Calculations with PBEsol (VASP) were run on one candidate after the other to find which of 9 crystals that contain molybdenum has a density of 6.266 g/cm³, with a tolerance of 0.400 g/cm³.

Below, the candidates are listed together with their mean atomic mass, which is known beforehand.

```
candidate,structure,mean atomic mass (u)
CrW2MoO12,Imm2,44.2
TiMoSi4,P4/mmm,42.7
NbW4Mo2,Cm,145.7
CoMoSi,half-Heusler,61.0
Ta5MoC3N3,P3m1,89.9
Mo2C,Pbcn,68.0
MoSiGe,Cmcm,65.6
Co8NiMo,P3m1,62.6
ScHfW2Mo2,Imm2,130.5
```

Earlier results for crystals that contain molybdenum show that those with a higher mean atomic mass mostly have a higher density. This trend guided the choice of candidates.

The first candidate is NbW4Mo2, with a calculated density of 15.296 g/cm³. The value lies above the target. The search therefore moves to CoMoSi, whose mean atomic mass of 61.0 u is lower, and obtains 7.344 g/cm³. Joining the last two results by a straight line gives an estimated mean atomic mass of about 49.5 u, and CrW2MoO12, with 44.2 u, is the closest candidate left. Its result is 5.386 g/cm³. Based on the results so far and the rule guiding the search, the sought crystal should have a mean atomic mass between 44.2 u and 61.0 u. None of the untried candidates falls in this interval, so the search ended without a match after three runs. The closest result was that of CrW2MoO12, at 5.386 g/cm³.